**Searching films with (11-20) faces for a given ionisation energy**

The task is to find, among 11 films with (11-20) faces, one whose ionisation energy is 5.2 eV within 0.1 eV. The ionisation energy comes from HSE06@PBE calculations in GPAW, run for one candidate at a time. All geometries come from an earlier relaxation with r2SCAN. Earlier calculations already provide the band gap of all candidates:

```
candidate         crystal structure              film  band gap (eV)
MgSiO3(11-20)                   R3c             9.7 Å            5.5
Si3Ge(11-20)                    R3m  11.6 Å, H-capped            1.6
MgHgTe2(11-20)                  R3m             4.6 Å            2.6
CdS(11-20)                 wurtzite             4.1 Å            3.3
AlGaInAs3(11-20)               P3m1             8.3 Å            1.8
Al2GaAsP2(11-20)               P3m1             7.8 Å            2.0
Ca2TeSe(11-20)                  R3m             7.1 Å            3.0
GaInS3(11-20)                   R3c            12.7 Å            2.4
NaLaO2(11-20)                  R-3m             7.2 Å            3.8
InAlSb2(11-20)                 P3m1             8.9 Å            1.6
KClO3(11-20)                    R3m             8.6 Å            6.7
```

In earlier results for films with (11-20) faces, the band gap and the ionisation energy mostly rise together. A larger band gap therefore points to a higher ionisation energy, and that guides the choice.

The search begins with Ca2TeSe(11-20), which gives 5.4 eV.

The result is above the target, so I moved to a crystal with a smaller band gap, namely MgHgTe2(11-20) at 2.6 eV. It gives 5.9 eV.

Against the rule of thumb, MgHgTe2(11-20) took the value further from the target. Clearly the band gap does not decide everything, and the search continues. To bring the value down, the next candidate has a smaller band gap: InAlSb2(11-20) (1.6 eV). The result is 5.2 eV.

With this result inside the tolerance, the search is complete after three runs.